We look for a crystal among 9 crystals with the fluorite structure whose refractive index is 1.96, to within 0.02. Each candidate is calculated in turn, using PBEsol in Quantum ESPRESSO 7.5.

For each candidate, the band gap is already available from earlier calculations. These values are collected in the following table.

| candidate | band gap (eV) |
|---|---|
| MgF2 | 6.23 |
| CaF2 | 7.24 |
| SrBr2 | 4.13 |
| ZrO2 | 3.33 |
| BaF2 | 6.77 |
| SrF2 | 6.89 |
| SrCl2 | 5.26 |
| PbF2 | 4.31 |
| BeF2 | 6.28 |

Among crystals with the fluorite structure, a larger band gap mostly goes with a lower refractive index. The search uses this rule to choose the next candidate.

The first candidate is PbF2. Its refractive index comes out as 1.84.

Too low, so we move to a smaller band gap. The candidate is ZrO2, at 3.33 eV. The calculation yields 2.42.

From a linear estimate through the last two points, the target lies at a band gap of about 4.11 eV. SrBr2, at 4.13 eV, comes closest and returns 1.85.

The search ends here without a match. The results so far and the search rule place the wanted crystal at a band gap between 3.33 eV and 4.13 eV. None of the untried candidates has a band gap in that range. The closest result was that of SrBr2, at 1.85.